We determine, with GFN1-xTB in tblite 0.8.0, the pressure at which AgCl (rock salt) attains a band gap of 1.770 eV to within 0.006 eV. Calculations are available only at 0, 2, 4, 6 and 8 GPa.

A first calculation at 2 GPa yields 1.846 eV.

This is too high, and one run does not show the direction, so a second run follows at 0 GPa. It gives 1.878 eV.

The linear estimate is about 6.8 GPa. Its nearest available setting, 6 GPa, returns 1.791 eV.

A straight line through the last two runs reaches the target at about 7.4 GPa. The nearest available setting, 8 GPa, gives 1.767 eV.

This meets the target of 1.770 eV within tolerance, ending the search after four runs.